At which share of Zn replaced by Mg does the mean nearest-neighbour distance of LaZn (CsCl type) reach 3.3957 Å, within 0.0100 Å? Calculations with r2SCAN in the unnamed plane-wave code answer this. Keep in mind that the crystal can be computed at 0, 25, 50, 75 and 100 % only.

We start at 50 %. The result is 3.3407 Å. The value is below the target. With only one run, the direction is not yet known, so we try 0 % as well and obtain 3.2500 Å. From a straight line through the two latest points, the target should be near 80 %. At 75 %, the nearest possible setting, we get 3.3922 Å. So 75 % is the setting we were looking for: it gives 3.3922 Å, which meets the target, and it took three runs to get there.

Here are all the runs in the sequence in which they were done.

| share replaced (%) | mean nearest-neighbour distance (Å) |
|---|---|
| 50 | 3.3407 |
| 0 | 3.2500 |
| 75 | 3.3922 |